Using r2SCAN+D3(BJ) in GPAW 26.7.0, we determine the biaxial strain in the (001) plane at which Al2GeSe (I-42d) attains a mean nearest-neighbour distance of 2.440 Å, to within 0.001 Å. We compute this quantity only at -2.4, -1.6, -0.8 and 0 %.

Starting at -2.4 %, we obtain a value of 2.434 Å. So far the value is too low. The known trend that stretching a crystal usually moves its atoms apart points toward -0.8 %, and the run there produces 2.446 Å.

A straight line through the last two runs reaches the target at about -1.60 %. The nearest available setting, -1.6 %, gives 2.440 Å. This run satisfies the tolerance and completes the search.